Which of 10 crystals of space group I-4m2 has a c-axis phonon-limited resistivity at 300 K of 16.42 μΩ cm? A deviation of up to 2.00 μΩ cm is accepted. The c-axis phonon-limited resistivity at 300 K is computed with r2SCAN in the unnamed code, for one crystal after another. Earlier calculations provide the starting data. The table lists the Drude plasma energy for each candidate.

```
candidate  Drude plasma energy (eV)
BaMgGa3                         4.1
SrZnCuGe2                       4.7
SrCuAuGe2                       5.7
BaMgAl3                         3.8
InNiAu2                         6.4
SrCuAgGe2                       5.6
InAgAu2                         7.6
SrCuPdGe2                       5.5
BaMgIn3                         4.0
InAu2Pd                         7.5
```

For crystals of space group I-4m2, earlier results show a trend. Where the Drude plasma energy is higher, the c-axis phonon-limited resistivity at 300 K is mostly lower. The choice of candidates follows this trend.

Candidate one is BaMgGa3. It yields 50.86 μΩ cm.

The value exceeds the target. A crystal with a higher Drude plasma energy is chosen next: InNiAu2, at 6.4 eV. It gives 8.64 μΩ cm.

Fitting a straight line to the last two results gives a Drude plasma energy of about 6.0 eV. Of the candidates left, SrCuAuGe2 is closest, with 5.7 eV. It yields 11.55 μΩ cm.

A straight line through the last two results puts the target at a Drude plasma energy of about 4.5 eV. Among the remaining candidates, SrZnCuGe2 comes nearest, at 4.7 eV. It gives 18.63 μΩ cm.

The value is too high. SrCuPdGe2 is calculated next, because its Drude plasma energy of 5.5 eV is higher. The result is 17.42 μΩ cm.

This crystal is the one that was looked for. The search ends here.